We searched 12 crystals that contain chlorine for one with a minimum direct gap of 7.44 eV, within 0.20 eV, calculating the minimum direct gap of each candidate in turn with PBE0@PBE in GPAW 26.7.0. The crystal structures had been relaxed beforehand with r2SCAN.

The table below gives the mean atomic mass of every candidate, which was known beforehand.

```
candidate	structure	mean atomic mass (u)
CsAuCl3	I4/mmm	87.25
Ca6P3Br2Cl	P31m	44.05
Rb2InAgCl6	Fm-3m	60.63
LaCl3	P6_3/m	61.31
Na3YCl6	P2_1/c	37.06
LiAgCl2	R-3m	46.43
Tl2SnCl6	Fm-3m	82.24
Cs2SnI4BrCl	I4mm	111.94
Cs2YAgCl6	Fm-3m	67.53
PbClF	P4/nmm	87.22
BaCl2	Pnma	69.41
CsNaCl2	Cmcm	56.70
```

The choice of the next candidate followed earlier results for crystals that contain chlorine, in which a higher mean atomic mass was mostly accompanied by a smaller minimum direct gap. BaCl2 was taken first, and its minimum direct gap came out at 7.14 eV. The result was below the target, and we moved to a lower mean atomic mass with Cs2YAgCl6 (67.53 u), which gave 6.77 eV. Cs2YAgCl6 did not follow the rule of thumb, and its result ended further from the target. The mean atomic mass therefore did not fully decide the outcome, and we carried on. Because the last result was too low, LaCl3, with a lower mean atomic mass of 61.31 u, was calculated next and gave 7.37 eV. That result matched 7.44 eV within the tolerance, so the search stopped after three runs.